### Finding the strain along [001] under uniaxial stress that gives Zr2CN (P4/mmm) a chosen volume per atom

In this search, the setting that changes is the strain along [001] under uniaxial stress, and the goal is a volume per atom of 12.33 Å³ for Zr2CN (P4/mmm), within 0.02 Å³. All runs use r2SCAN in the unnamed plane-wave code. It helps to keep in mind that the calculations cover just -3, -1.5, 0, +1.5 and +3 %, and nothing beyond these settings.

Starting at 0 %, the calculation returns 12.56 Å³. It is known that stretching a crystal usually gives it more volume. Because the result obtained so far is too high, the next run uses −3 %, and it yields 12.32 Å³.

With this, the target of 12.33 Å³ is met within the tolerance, and no further runs are needed. The runs also allow an interpolated estimate: exactly 12.33 Å³ at about −2.88 %.